### SnPbSeS (R3m): setting the in-plane stress by biaxial strain in the (0001) plane

Sought here is the biaxial strain in the (0001) plane that gives SnPbSeS (R3m) an in-plane stress of -0.6 GPa within 0.1 GPa. The values come from PBEsol in VASP. Sampling is restricted to -1.6, -0.8, +0.8 and +1.6 %, with nothing in between.

First run: +0.8 %, giving 0.6 GPa. The value so far is too high. Since more stretching needs more tensile stress, the next run moves to -1.6 %, which gives -1.3 GPa. By a linear estimate, the target lies at about -0.72 %. Running at the nearest setting, -0.8 %, yields -0.6 GPa. The target of -0.6 GPa is met within the tolerance, and the search is complete after three runs.

Run log, in chronological order:

\begin{tabular}{lr}
\hline
strain (\%) & in-plane stress (GPa) \\
\hline
0.8 & 0.6 \\
-1.6 & -1.3 \\
-0.8 & -0.6 \\
\hline
\end{tabular}